Among 8 crystals of three elements, one is sought whose maximum atomic spin moment is 1.250 μB, within 0.100 μB. Each candidate is calculated in turn, using rSCAN in GPAW. Below, the volume per atom of each candidate is given. All values stem from earlier calculations.

| candidate | structure | volume per atom (Å³) |
|---|---|---|
| NbMnRu2 | Heusler | 14.74 |
| VNiSi | half-Heusler | 13.49 |
| MnRh2Sn | Heusler | 15.39 |
| NiRh2Sn | Heusler | 14.56 |
| InCoNi | P3m1 | 14.62 |
| NiMoSi | half-Heusler | 14.43 |
| Mn2SeS | P3m1 | 24.15 |
| TiSnH6 | Fm-3m | 12.94 |

Earlier work on crystals of three elements gives a rule. A larger volume per atom mostly means a larger maximum atomic spin moment. The search follows this rule.

MnRh2Sn is the first candidate. Its maximum atomic spin moment is 3.910 μB.

This lies above the target. A crystal with a smaller volume per atom is tried next: TiSnH6, at 12.94 Å³. The result is 1.298 μB.

This crystal fits. Two runs were made in all.